**Searching among crystals that contain bismuth for a particular band gap**

The task: find among 10 crystals that contain bismuth one whose band gap is 0.9 eV, within 0.1 eV. I worked through the candidates one at a time with LDA in ABINIT 10.8.3. The atomic positions and cells had been relaxed with r2SCAN before I ran these calculations.

For every candidate, the mean atomic mass is already known:

| candidate | structure | mean atomic mass (u) |
|---|---|---|
| Li2AgBi | F-43m | 83 |
| Cd2BiSbO6 | R3 | 65 |
| InAu2Bi3 | P4/mmm | 189 |
| GaCu2BiO4 | P-3m1 | 59 |
| Sr6BiSbN2 | Fm-3m | 88 |
| GaAg2BiO4 | P-3m1 | 70 |
| AlPb2BiO6 | Fm-3m | 75 |
| Mg3Cu3Bi4 | P-43m | 110 |
| YBi | CsCl type | 149 |
| Li2GaBiO4 | P-3m1 | 45 |

In earlier results for crystals that contain bismuth, a higher mean atomic mass is mostly paired with a smaller band gap. I used that pattern to decide which candidate to try. The search opens with YBi, whose band gap turns out to be 0.0 eV. The value is too low, so the next candidate has a lower mean atomic mass: AlPb2BiO6, at 75 u, giving 0.0 eV. Since the value is too low, I chose Li2GaBiO4, with a mean atomic mass of 45 u, which is lower. The result is 0.9 eV. That meets the target of 0.9 eV, so this crystal is the one.